At which biaxial strain in the (100) plane does the density of InPt5As (P4/mmm) reach 16.31 g/cm³, within 0.02 g/cm³? PBE calculations in VASP answer this. Calculations are available only at 0, +1, +2 and +3 %.

The search starts at 0 %, which gives 16.42 g/cm³. It is known that stretching a crystal usually lowers its density. The value so far is too high, so the search continues with +1 %, which yields 16.30 g/cm³. Result: +1 %, giving 16.30 g/cm³, which meets the target after two runs. An interpolation between runs puts the setting for exactly 16.31 g/cm³ near +0.92 %.